The aim is an electron affinity of 2.97 eV (within 0.06 eV) among 11 films with (100) faces. PBEsol calculations in the unnamed code treat one candidate at a time. From earlier calculations, the band gap of every candidate is already known and is given in the following table.

```
candidate	crystal structure	film	band gap (eV)
Zn2CdTe3(100)	I-4m2	11.0 Å	1.5
CuSbS2(100)	Pnma	12.0 Å	0.3
ThSeO(100)	P4/nmm	10.0 Å	1.3
ThSiO4(100)	I4_1/amd	10.7 Å	4.4
YTaO4(100)	P2_1	10.2 Å	3.0
Ga5Sb3As2(100)	Imm2	8.4 Å	0.7
Zn4TeSe2S(100)	I-42m	11.4 Å	0.7
Zn4CdTe4Se(100)	Imm2	8.6 Å	1.7
ThSbTe(100)	P4/nmm	8.8 Å	0.3
Ra4Ba6Sr5S15(100)	–	11 Å, Ra at the surface	1.7
ZrHfO4(100)	I-4m2	8.0 Å	3.9
```

Among films with (100) faces, a larger band gap has mostly gone with a smaller electron affinity in earlier results. The choice of candidates follows this trend. We begin with Ra4Ba6Sr5S15(100), obtaining 1.90 eV. Since the value is too low, CuSbS2(100) is tried next, having a smaller band gap of 0.3 eV. It yields 4.84 eV. A straight line through the last two results puts the target at a band gap of about 1.2 eV. Closest among those left is ThSeO(100) (1.3 eV), which gives 2.95 eV. With this, the crystal sought is found after three runs.